Goal: a band gap of 4.436 eV, within 0.100 eV. Candidates: 12 crystals that contain iron. Method: PBE0 in VASP 6.6.1, one candidate per run. Geometry: relaxed with PBEsol before the calculations shown here.

For every candidate, we already know the mean atomic mass:

| candidate | structure | mean atomic mass (u) |
|---|---|---|
| Na2FeO4 | Cmcm | 23.7 |
| LiFePO4 | Pnma | 22.5 |
| FeSe2 | Pnnm | 71.3 |
| TaFeSb | half-Heusler | 119.5 |
| SrMgFeH6 | F-43m | 19.3 |
| FeF2 | P4_2/mnm | 31.3 |
| FePO4 | P3_121 | 25.1 |
| FeS2 | Pnnm | 40.0 |
| TiFe2PbO6 | R3 | 46.3 |
| K2FeO4 | Cmcm | 28.3 |
| FeCu2SnS4 | Fmm2 | 53.7 |
| MgFePbH6 | F-43m | 32.6 |

Among crystals that contain iron, earlier results link mean atomic mass and band gap: those with a higher mean atomic mass mostly have a smaller band gap. This helps us pick.

The search begins with FeS2, which gives 2.793 eV. Below the target. Next candidate: SrMgFeH6, with a lower mean atomic mass of 19.3 u. Result: 4.464 eV. So the search ends with this crystal, close enough to 4.436 eV.